Which of 10 crystals of 5 elements has a band gap of 0.78 eV, within 0.06 eV? Candidates are calculated one at a time with r2SCAN+rVV10 in VASP 6.6.1. The geometries used here come from an earlier relaxation with r2SCAN+D3(BJ). Candidates and their known mean atomic mass:

| candidate | structure | mean atomic mass (u) |
|---|---|---|
| H10C14SNO | P2_1/c | 9 |
| ZrHf2TeSe4S | Cm | 103 |
| TaNbW2Se7S | Pm | 102 |
| Nb2W2TeSe4S3 | Cm | 91 |
| Rb3KSe2Br6Cl6 | R3m | 64 |
| AlGa4InSe3S3 | Cm | 63 |
| Zr2HfTe2Se2S2 | C2 | 93 |
| Hf2Sn2Te3Se2S3 | Pm | 103 |
| NbReWMoS8 | Pmm2 | 68 |
| NiH12C12N2Cl4 | P-1 | 12 |

Among crystals of 5 elements, a higher mean atomic mass has mostly gone with a smaller band gap in earlier results, so the choice is made with that in mind.

1. Starting with H10C14SNO, the result is 1.30 eV.
2. Too high. Next is NiH12C12N2Cl4, which has a higher mean atomic mass (12 u), giving 0.75 eV.

Close enough to 0.78 eV. This crystal is the one, found after two runs.